The target is a maximum zone-centre phonon frequency without LO shift of 1196.11 cm⁻¹, within 40.00 cm⁻¹. There are 12 crystals with the fluorite structure to choose from. Each is calculated in turn with r2SCAN in VASP 6.6.1.

We start from known values of the volume per atom. Earlier calculations give them for all candidates, as listed below.

| candidate | volume per atom (Å³) |
|---|---|
| NiW2 | 15.593 |
| SnO2 | 10.895 |
| NiSi2 | 12.989 |
| VH2 | 6.134 |
| CaCl2 | 25.116 |
| RuSi2 | 14.918 |
| PdSi2 | 16.013 |
| CaF2 | 13.500 |
| LuH2 | 10.349 |
| PtSi2 | 15.962 |
| ErH2 | 11.443 |
| SrH2 | 16.770 |

For crystals with the fluorite structure, earlier results link the volume per atom and the maximum zone-centre phonon frequency without LO shift. A larger volume per atom mostly means a lower maximum zone-centre phonon frequency without LO shift. The choice of candidates follows this rule.

PtSi2 is the first candidate. It gives 302.13 cm⁻¹. This is under the target. Next is VH2, with a smaller volume per atom of 6.134 Å³. The result is 1392.62 cm⁻¹. This is too high, so the next candidate has a larger volume per atom: SnO2, with 10.895 Å³. It gives 542.32 cm⁻¹. Too low. A crystal with a smaller volume per atom is next. LuH2 has 10.349 Å³ and gives 1215.11 cm⁻¹. This is the crystal we were looking for. No more candidates are needed.